### The bulk modulus of crystals of two elements and the search for a match

This search runs through 15 crystals of two elements, one calculation at a time, until one has a bulk modulus of 90.12 GPa, within 10.00 GPa. All calculations use rev-vdW-DF2 in CP2K 2026.2. The table below gives the volume per atom for each candidate, taken from earlier calculations.

```
candidate,structure,volume per atom (Å³)
LuGa3,Cu3Au type,18.34
BP,wurtzite,11.76
Pd3Sn,Cu3Au type,16.61
TaC,rock salt,11.00
GeSe,R-3m,24.90
GeSn,R-3m,30.79
TaSe2,CdI2 type,22.24
ScAg,CsCl type,19.87
AlNi,CsCl type,11.98
TaPd3,Cu3Au type,15.40
InIr3,Cu3Au type,15.68
YSb,rock salt,29.77
BN,zinc blende,5.95
YN,rock salt,14.69
PdPb,NiAs type,23.33
```

The choice of candidates is guided by what earlier results show for crystals of two elements: a larger volume per atom usually comes with a lower bulk modulus.

For YN, tried first, the bulk modulus is 166.59 GPa. The last result lies above the target, which calls for a larger volume per atom. The candidate ScAg, at 19.87 Å³, yields 85.66 GPa. This is close enough to the target of 90.12 GPa, so this crystal is the one the search was looking for, found after two runs.